At which strain along [001] under uniaxial stress does the band gap of AlGa2SbAs2 (Cm) reach 0.86 eV, within 0.01 eV? We answer this with r2SCAN calculations in GPAW. All structures enter these calculations after a prior relaxation with PBE. The calculations cover only the settings -2.25, -1.5, -0.75 and 0 %.

The first run, at 0 %, gives 0.82 eV.

An extreme setting starts the search, and its result falls short of the target. This leaves candidates on one side only. Among them, −0.75 % comes next and gives 0.86 eV.

Here the result reaches the target of 0.86 eV within the tolerance, and the search ends.